I tried to identify which of 9 crystals that contain niobium has a density of states near the Fermi level matching 0.26 states/eV per atom within 0.04 states/eV per atom. For this I ran HSEsol calculations in the unnamed code, one candidate at a time. The atomic positions and cell shapes come from a relaxation that I had done before with PBEsol.

The candidates and their known mean atomic mass are given in the following table.

```
candidate,structure,mean atomic mass (u)
TaNbRuN3,Amm2,69.49
Nb7V,I4/mmm,87.66
TiTaNbC3,Imm2,59.63
Nb7Mo,I4/mmm,93.29
Nb7W,I4/mmm,104.27
TaNb7,I4/mmm,103.91
TiTaNbN3,Amm2,60.62
Nb2Au3,I4/mmm,155.34
TaNbVN3,Amm2,61.14
```

Since earlier results for crystals that contain niobium show that a higher mean atomic mass mostly means a higher density of states near the Fermi level, I used the mean atomic mass to decide where to look next.

The first candidate I calculated was TaNb7, and its density of states near the Fermi level came out as 1.16 states/eV per atom. This was too high, so I chose a crystal with a lower mean atomic mass next: TiTaNbC3, whose mean atomic mass is 59.63 u. It gave 0.25 states/eV per atom. This crystal is the one I was looking for, so the search ended there.